## Search among crystals that contain niobium for a specified value of the density of states near the Fermi level

A density of states near the Fermi level of 0.54 states/eV per atom, within 0.04 states/eV per atom, is sought among 9 crystals that contain niobium. For this purpose, the candidates are calculated individually with Quantum ESPRESSO at the PBEsol level. All calculations were performed on structures previously relaxed with LDA.

Known values of the mean atomic mass are collected for every candidate in the table below.

```
candidate	mean atomic mass (u)
NbMoN2 (P6_3/mmc)	54.22
Nb2VN3 (P-6m2)	46.46
SrNbO3 (P4/mbm)	45.70
Ti5Nb3 (Pm)	64.76
Sr2ZrNbO6 (P4/mmm)	45.54
NbMo5 (Cmmm)	95.44
Sr2NbPbO6 (P4/mmm)	57.13
Hf5Nb3 (Pm)	146.40
NbRe5 (Cmmm)	170.66
```

In earlier results for crystals that contain niobium, the mean atomic mass and the density of states near the Fermi level mostly increase together. This relation, limited to crystals that contain niobium, served as a guide in the search.

The calculation for Sr2ZrNbO6, chosen as the first candidate, gives 0.23 states/eV per atom.

Since the value is too low, the search moves to a higher mean atomic mass. For NbMo5, with 95.44 u, 0.52 states/eV per atom is obtained.

This crystal is thus the one sought, and no further candidates were calculated. In total, two runs were made.